# Adjusting biaxial strain in the (001) plane to reach a target density in ZrSiO4 (I4_1/amd)

We want the biaxial strain in the (001) plane at which ZrSiO4 (I4_1/amd) has a density of 4.53 g/cm³, with a tolerance of 0.01 g/cm³. Each run is a PBEsol calculation in the unnamed plane-wave code. The available settings are -1, 0, +1 and +2 %. Values between them cannot be run.

The first setting tried is 0 %, which gives 4.65 g/cm³. The next run uses +1 % and gives 4.59 g/cm³. This choice follows from two facts: the value so far is too high, and stretching a crystal usually lowers its density. The linear estimate from the last two runs is about +2.0 %. At +2 %, the nearest available setting, the result is 4.53 g/cm³. This is within the tolerance, so the search ends.